Search over biaxial strain in the (010) plane for In4AsN3 (Amm2): the mean nearest-neighbour distance should come to 2.237 Å within 0.001 Å. Calculations: PET-OMAD-S, UPET. Calculations can be done at -2, -1, 0, +1 and +2 % only.

Initial setting 0 % gives 2.230 Å.

So far the result is too low. Because stretching a crystal usually moves its atoms apart, the search moves to +1 %. The result there is 2.237 Å.

This meets the target: +1 %, with 2.237 Å.